We looked for a mean nearest-neighbour distance of 2.0991 Å, within 0.0200 Å, among 9 crystals of four elements. One candidate at a time was calculated with PET-OMat-S in UPET.

Each candidate is listed below with its known mean atomic mass.

```
candidate            mean atomic mass (u)
V2Mo8Si3Ge3 (C2)                       73
Al2Ga2Sb3As (R3m)                      79
Al4Co2NiPt (P4/mmm)                    60
K2TaNbO6 (P4mm)                        45
LaYGa4Pt4 (P4mm)                      129
Mn6AlAuC2 (P4/mmm)                     58
TaWMoP3 (R3)                           92
Al6As3P2N (P3m1)                       39
TiVCN (P3m1)                           31
```

In earlier results for crystals of four elements, crystals whose mean atomic mass is higher mostly have a larger mean nearest-neighbour distance. We rely on this trend when selecting candidates.

The first calculation, for Al4Co2NiPt, gave 2.5080 Å.

The last result exceeded the target. We therefore moved to a lower mean atomic mass and calculated TiVCN (31 u), obtaining 2.1068 Å.

It is therefore the crystal that was looked for. The search required two runs.